Our goal is a Debye temperature of 254.1 K, within 7.0 K, among 9 crystals of space group Cm. We run PET-OMat-S in UPET on one candidate at a time.

Before starting, here is the mean atomic mass of every candidate, taken as known.

```
candidate       mean atomic mass (u)
Zn4TeSe2S                       72.4
MgZnCd2Se4                      78.8
Al5InAs5P                       54.6
AlIn2BiAs2                     102.6
CdNiTe2                        106.6
Mg5HgTe5S                       82.7
Al4GaAsP4                       37.6
Al2Ga3Sb3N2                     65.6
Al2GaCd3As3Se3                  76.9
```

The choice is guided by what earlier results show for crystals of space group Cm: where the mean atomic mass is higher, the Debye temperature is mostly lower.

For Al5InAs5P, the first crystal we try, the result is 362.8 K. We are above the target. The next crystal, Al2GaCd3As3Se3, has a higher mean atomic mass (76.9 u) and gives 256.4 K. With this result, the crystal we were after has been found.